# A target Fermi velocity among crystals of space group C2/m

The search covers 10 crystals of space group C2/m and seeks a Fermi velocity of 9.4 ×10⁵ m/s, within 0.2 ×10⁵ m/s. Each step is one PBE calculation in VASP. Earlier calculations give the volume per atom of each candidate:

```
candidate  volume per atom (Å³)
Al3Ga                      16.9
FeAu3                      16.7
NiPtW2                     14.8
GaAuTe2                    25.0
MnCo3                      10.9
InCuSe2                    21.0
Ta2H                       12.9
GaAuSe2                    20.8
GaAuS2                     18.4
InAgSb2                    25.7
```

Since earlier results for crystals of space group C2/m mostly pair a larger volume per atom with a higher Fermi velocity, the search is guided by the volume per atom.

The search starts with FeAu3, which gives 3.8 ×10⁵ m/s. The value falls short of the target, so the choice moves to a larger volume per atom. InAgSb2 (25.7 Å³) gives 9.4 ×10⁵ m/s. This is the crystal sought, and the search stops here after two runs.